# Searching among crystals that contain indium for a chosen formation energy

Which of these 15 crystals that contain indium has a formation energy of -2.484 eV/atom, within 0.100 eV/atom? To find out, we calculate the formation energy candidate by candidate, with MACE-MPA-0 in MACE 0.3.16. For reference, we list the volume per atom of each candidate. These values come from earlier calculations.

```
candidate          volume per atom (Å³)
YAl4In3O12 (R3)                    11.1
GaInBiP (P3m1)                     30.1
Li7InO4 (Pmmm)                     11.6
La2LuInO6 (R3)                     15.5
Sc2Zn2GaInO8 (Cm)                  12.6
AlGaIn6Te7S (Cm)                   33.0
AlGaIn2P4 (R3m)                    23.7
ZnGa2In2CuO8 (Pm)                  12.1
Sc2Ga3In3O12 (R3)                  11.7
YIn2Cu3O6 (C2/m)                   15.0
In3SbN2 (I-4m2)                    21.4
ScAlIn2O6 (P-6m2)                  12.3
Zn2Al2GaInO8 (Pm)                  11.1
Na2GaInS4 (I-4)                    25.5
Al3InCu2 (Fmm2)                    16.2
```

Earlier results for crystals that contain indium show that those with a larger volume per atom mostly have a higher formation energy. We use this to guide the choice of candidates.

We begin with Al3InCu2, which gives -0.062 eV/atom.

Since the value is too high, the next candidate should have a smaller volume per atom. We take YAl4In3O12, with 11.1 Å³, which gives -2.577 eV/atom.

This crystal is the one we were looking for, so the search ends here.